Target: a lattice parameter c of 4.002 Å for TiAl (P4/mmm), within 0.004 Å. To get there, the pressure is changed and each run is calculated in VASP with PBEsol. Calculations are limited to 0, 3, 6 and 9 GPa.

Run 1, at 0 GPa, yields 4.031 Å. Pressure usually shortens the lattice parameters. With the value too high, that points to 3 GPa as the next setting. Result: 3.999 Å. This meets the target of 4.002 Å. Search ends. An interpolated estimate for exactly 4.002 Å is about 2.72 GPa.